Objective: identify which of 11 crystals that contain germanium has a band gap of 4.8 eV, within 0.2 eV. The band gap is calculated for one candidate at a time with rSCAN in VASP 6.6.1. Structures used in these calculations had been relaxed with PBEsol. For guidance, the previously known mean atomic mass of each candidate is listed.

```
candidate   structure  mean atomic mass (u)
Mn3GaCo3Ge       P4mm                 60.50
SiGeO4        P-42_1m                 27.45
SiGeO4         P6_3mc                 27.45
Si3GeO8          P2/m                 23.74
Ge5Te3S2           Cm                 81.01
Ge3SnO8          Immm                 38.72
ZrSi3Ge2C2       P3m1                 43.10
Co8Si7Ge           R3                 46.29
GeO2           P3_221                 34.88
Si2GeSn            Cm                 61.88
NiPdPt2Ge4         Pm                105.72
```

The choice is guided by earlier results for crystals that contain germanium: in these, the band gap is mostly smaller where the mean atomic mass is higher. The search begins with Si2GeSn, which gives 0.0 eV. To raise the result, Si3GeO8 is chosen, whose mean atomic mass is lower (23.74 u). Its value is 4.6 eV. The search is complete: the crystal sought has been identified after two runs.